## Selecting a crystal with a target density from crystals that contain zinc

The aim is to identify, among 11 crystals that contain zinc, one with a density of 4.539 g/cm³ within 0.090 g/cm³, and to this end the candidates are calculated one at a time with PET-OMat-S in UPET.

The search can draw on the mean atomic mass, known for every candidate and set out in the table below.

```
candidate	structure	mean atomic mass (u)
ZnCd2Se3	Cc	88
Zr2Zn	I4/mmm	83
Mg2Zn2Te2SeS	Pm	68
Zn5CdSe2S4	P3m1	60
ZnFe2Se4	spinel	70
Mg5ZnSe5S	Pm	51
ZnPbSbP	Pmm2	106
Li2Zn2AsP	R3m	42
MgZnCd4Te6	Cm	109
ZnAl4As4Se	R3m	55
Zn4CdS5	R3m	53
```

The choice of candidates is guided by earlier results for crystals that contain zinc, in which the density is mostly higher where the mean atomic mass is higher. The search opens with Mg5ZnSe5S, for which the density comes to 3.301 g/cm³. This falls short of the target, and the search therefore turns to a crystal with a higher mean atomic mass, namely Zr2Zn (83 u). Its result is 6.686 g/cm³. The last two results, joined by a straight line, point to a mean atomic mass of about 63 u. The search therefore continues with Zn5CdSe2S4, whose mean atomic mass of 60 u is the closest among those left, and obtains 4.510 g/cm³. This is accordingly the crystal that the search set out to find.